**Pressure needed to reach a target lattice parameter c in Ge6Te3Se2S (C2/m)**

At which pressure does the lattice parameter c of Ge6Te3Se2S (C2/m) reach 6.9940 Å, within 0.0100 Å? This is answered here by calculations with PET-OMat-S in UPET. Keep in mind that runs exist only for 0, 1.5, 3 and 6 GPa, so the answer must be one of these settings.

The search starts at 0 GPa, and the value there is 7.1169 Å. Because pressure usually shortens the lattice parameters, a result that is too high tells us which side to search on. The next run uses 1.5 GPa and gives 7.0479 Å. Drawing a straight line through the last two points gives about 2.7 GPa for the target. The nearest setting we can use is 3 GPa. It gives 6.9870 Å. This is close enough to 6.9940 Å to stop, after three runs in total.

All runs discussed so far are collected in the following table, in the order they were made.

```
pressure (GPa)   c (Å)
0               7.1169
1.5             7.0479
3               6.9870
```